Here the question is which of 15 crystals that contain tellurium reaches a formation energy of -0.49 eV/atom within 0.02 eV/atom, answered by calculating one candidate at a time with PET-OMat-S+D3(BJ) in UPET.

For each candidate, the known mean atomic mass is given in the following table.

```
candidate	structure	mean atomic mass (u)
Bi4AsTe2Se2Br	Cm	140.4
Mg5PbTeSe4S	Cm	67.0
Zn6TeS5	P31m	56.7
In6Te4Se3S2	Cm	100.0
Cd3TeS2	P3m1	88.2
MnZnTe2	Cm	93.9
Bi6Te3Se4S2	P-1	134.4
AsPTeSe2	Cm	78.3
Zn5Te4Se	Imm2	91.6
Zn3Te2Se	P3m1	88.4
AlInTe2	P-6m2	99.3
ZnBeTeSe	P3m1	70.2
Re3Te2Se2Br	P-1	131.5
Cd3TeSe2	I-4m2	103.8
Mo2TeSe3	P-6m2	92.7
```

In earlier results for crystals that contain tellurium, a higher mean atomic mass usually came with a higher formation energy. Candidates were selected with this in mind.

For Bi4AsTe2Se2Br, the first candidate, the result is -0.27 eV/atom. The value lies above the target. The search therefore moves to Re3Te2Se2Br, whose mean atomic mass of 131.5 u is lower, and obtains -0.31 eV/atom. A straight line through the last two results puts the target at a mean atomic mass of about 91.4 u. Of the remaining candidates, Zn5Te4Se comes nearest (91.6 u) and gives -0.43 eV/atom. From a straight line through the two most recent results, the target corresponds to a mean atomic mass of roughly 71.6 u. The nearest remaining candidate, ZnBeTeSe (70.2 u), gives -0.50 eV/atom. Hence this crystal is the one being looked for, and no further candidates need to be examined.